At which pressure does the Drude plasma energy of Ag (fcc) reach 9.35 eV, within 0.01 eV? Calculations with LDA in Elk 10.4.9 answer this. The structures entering these calculations are those obtained earlier by relaxation with PBEsol. Calculations can be done at 0, 1.5, 3, 4.5 and 6 GPa and at no other setting.

At 0 GPa, the first run gives 9.22 eV. A value that is too low at the outermost setting leaves a single direction open. The search therefore continues with 1.5 GPa and obtains 9.27 eV. A linear estimate from the last two runs puts the target at about 3.9 GPa. The nearest available setting, 4.5 GPa, gives 9.35 eV. That meets the target: at 4.5 GPa the value is 9.35 eV, after three runs.